## Finding the pressure that gives ReO3 (ReO3 type) a target volume per atom

The task is to find the pressure at which ReO3 (ReO3 type) has a volume per atom of 13.31 Å³, to within 0.04 Å³. The calculations use optB88-vdW in CP2K 2026.2. Only 0, 5, 10 and 15 GPa can be chosen as settings for a run.

The first run, at 15 GPa, gives 12.60 Å³. So far the result is too low. We know that pressure lowers the volume per atom, and this tells us which side to move to. The next setting is 5 GPa, and it gives 13.04 Å³. Fitting a straight line through the last two results gives about −1.1 GPa. The next run is at 0 GPa, as close as we can get, and it gives 13.30 Å³. This matches the target of 13.31 Å³ within the tolerance, so the search stops after three runs.

Here are the runs from this section once more, in the order in which they were done.

| pressure (GPa) | volume per atom (Å³) |
|---|---|
| 15 | 12.60 |
| 5 | 13.04 |
| 0 | 13.30 |